### Tuning the pressure of MoSi2 (I4/mmm) by biaxial strain in the plane normal to [001]

To find the biaxial strain in the plane normal to [001] at which the pressure of MoSi2 (I4/mmm) comes to −8.5 GPa within 0.5 GPa, we ran PBEsol calculations in the unnamed plane-wave code. The possible settings were -2, +0.5, +2.5 and +3 %, and runs were restricted to these.

The search began at +0.5 %. The result was −1.6 GPa. Because stretching a crystal lowers the pressure in it and the last result was too high, the next setting followed directly: +3 %. Its run gave −8.8 GPa.

This was close enough to −8.5 GPa, which ended the search after two runs. An interpolation between the runs gave about +2.896 % as the setting for exactly −8.5 GPa.